Among 17 crystals of four elements, the one with a formation energy of -0.44 eV/atom is to be found, to within 0.10 eV/atom. The candidates are calculated one at a time in VASP with PBEsol. Before the search is started, the known values of mean nearest-neighbour distance for the candidates are listed, taken from earlier calculations.

```
candidate     structure  mean nearest-neighbour distance (Å)
ZrHfTi2O8         I-4m2                                 1.85
ZrHfTiN3           P3m1                                 2.19
Ti3Nb2CN4           R3m                                 2.14
La4AlGa3O12         R-3                                 2.04
Sr2TiCrO6         Fm-3m                                 2.07
CdHg2SnS4          Pmmm                                 2.73
ZnCd2Hg3Te6        P3m1                                 2.77
Sn4TeSe2S          Pmmm                                 2.94
PdIrSiGe         Pmn2_1                                 2.43
SiSnPbC              Pm                                 2.36
K2LaYTe4           C2/m                                 3.19
Sc2Ga3In3O12         R3                                 2.01
Ga2In2Sb3As          Cm                                 2.60
NbPbNO2          P4/mmm                                 2.18
CdSn2Pb3S6         Cmmm                                 2.79
NaH2ClO            Cmcm                                 1.49
AlGa2As2N         I-4m2                                 2.25
```

For crystals of four elements, the mean nearest-neighbour distance and the formation energy have mostly risen together in earlier results: a larger mean nearest-neighbour distance went with a higher formation energy. The next candidate is chosen on this basis.

1. The calculation is first made for La4AlGa3O12, giving -2.97 eV/atom.
2. The result lies below the target. For this reason Sn4TeSe2S is taken next, as its mean nearest-neighbour distance is larger (2.94 Å). A value of -0.39 eV/atom is obtained.

This result lies within the tolerance, and the search among the crystals is stopped here after two runs.